The question is which biaxial strain in the (110) plane gives Ga4SbAsP2 (I-4) a density of 4.82 g/cm³, with a tolerance of 0.01 g/cm³. PBEsol calculations in VASP settle it. Only the settings -0.8, 0, +0.8 and +1.6 % are available for calculation, and no values in between can be run.

The first run, at -0.8 %, gives 4.99 g/cm³. It is known that stretching a crystal usually lowers its density. Because the current value is too high, the next run used 0 % and obtained 4.94 g/cm³. A linear estimate puts the target at roughly +1.92 %, so the next run is at +1.6 %, the closest setting. It gives 4.82 g/cm³. This is within the tolerance. The search is complete after three runs.